**Tuning the band gap of WMoO6 (P2_1) by strain along [010] under uniaxial stress**

The question is which strain along [010] under uniaxial stress brings the band gap of WMoO6 (P2_1) to 1.438 eV, within 0.005 eV. It is answered with PBEsol in GPAW 26.7.0. Values are available at -2.25, -1.5, -0.75 and 0 %. Other settings have no entries.

The search begins at 0 %, with a result of 1.369 eV.

The first result, from an end setting, was too low. Settings on one side are all that is left. We try -0.75 % next. The result is 1.425 eV.

Still short of the target. We continue in the same direction to -1.5 %, which gives 1.441 eV.

That is within the tolerance. In total the search took three runs.

The runs can be interpolated. This puts exactly 1.438 eV at about -1.359 %.